### Screening of crystals of space group P3m1 for a target maximum zone-centre phonon frequency without LO shift

Among 13 crystals of space group P3m1, one with a maximum zone-centre phonon frequency without LO shift of 179.7 cm⁻¹, within 30.0 cm⁻¹, was sought. The maximum zone-centre phonon frequency without LO shift was calculated for one candidate at a time with SevenNet at the SevenNet-0 level. The candidates are listed below together with their mean nearest-neighbour distance, taken from earlier calculations.

\begin{tabular}{lr}
\hline
candidate & mean nearest-neighbour distance (Å) \\
\hline
ScGaInAs3 & 2.573 \\
SrLiLaSn3O9 & 2.125 \\
Mg5HgSe2S4 & 2.499 \\
Ni2SeS & 2.188 \\
ZrHfGeO6 & 2.091 \\
Ga3As2P & 2.429 \\
Al3CoNiRh & 2.497 \\
BaSiCO & 1.977 \\
In2Ag3Au3Sn & 2.790 \\
Zn4SiGeO8 & 1.834 \\
Fe8W3Mo & 2.443 \\
GaAuO2 & 1.980 \\
Al2GaBSb4 & 2.544 \\
\hline
\end{tabular}

The selection is guided by earlier results for crystals of space group P3m1, in which a larger mean nearest-neighbour distance mostly went with a lower maximum zone-centre phonon frequency without LO shift.

1. For In2Ag3Au3Sn, calculated first, the result was 140.8 cm⁻¹.
2. Since the last result was too low, a candidate with a smaller mean nearest-neighbour distance was taken. For Al2GaBSb4 (2.544 Å), 463.7 cm⁻¹ was obtained.
3. The value exceeds the target. Accordingly, ScGaInAs3, whose mean nearest-neighbour distance is larger at 2.573 Å, was calculated next and yielded 256.4 cm⁻¹.

The search was stopped after three runs. As follows from the results collected and the rule applied, the wanted crystal should have a mean nearest-neighbour distance between 2.573 Å and 2.790 Å. No candidate in this interval remains to be tried. Of the values obtained, 140.8 cm⁻¹ for In2Ag3Au3Sn came closest to 179.7 cm⁻¹.